Locating the biaxial strain in its plane at which BiSbS3 (single layer) attains a prescribed minimum direct gap

The question here is at which biaxial strain in its plane the minimum direct gap of BiSbS3 (single layer) reaches 1.345 eV, within 0.009 eV, and calculations with SCAN in VASP 6.6.1 are used to answer it. The search is confined to the settings 0, +1.5, +3 and +6 %, since these are the only ones at which a run can be made.

The first run, at 0 %, gives 1.419 eV. The search began at an end of the available settings, where the result proved too high. With every remaining option on the opposite side, the natural next step was +1.5 %, and it produced 1.380 eV. On a linear estimate based on the last two runs the target lies at roughly +2.8 %. Of the settings available, +3 % comes closest, and there the result is 1.349 eV. This lies within the tolerance, and the search ends here.